# A target maximum zone-centre phonon frequency without LO shift among crystals of space group P2/m

The question is which of 10 crystals of space group P2/m reaches a maximum zone-centre phonon frequency without LO shift of 271 cm⁻¹, to within 20 cm⁻¹. Each candidate is calculated in turn using PET-MAD-S 1.6 in UPET. For each candidate, the volume per atom was already available from earlier calculations:

```
candidate  volume per atom (Å³)
Cs5RbBr6                   39.6
LaLuF6                     15.7
YSc4BN6                    11.3
MgInTe2I                   33.2
Ti2TaNbN4                  10.1
Cs5RbCl6                   34.7
Hf4Si3Ge                   17.8
CaZn2AsP                   21.6
YSc4InN6                   12.1
Cs5RbI6                    47.8
```

For crystals of space group P2/m, earlier results show that a larger volume per atom mostly goes with a lower maximum zone-centre phonon frequency without LO shift, and the choice of candidates followed this trend.

The first calculation, for Ti2TaNbN4, gives 565 cm⁻¹. Because this is too high, we move to a larger volume per atom and calculate MgInTe2I, whose volume per atom is 33.2 Å³. This gives 269 cm⁻¹. The search stopped here, since this crystal gives the required value within the tolerance.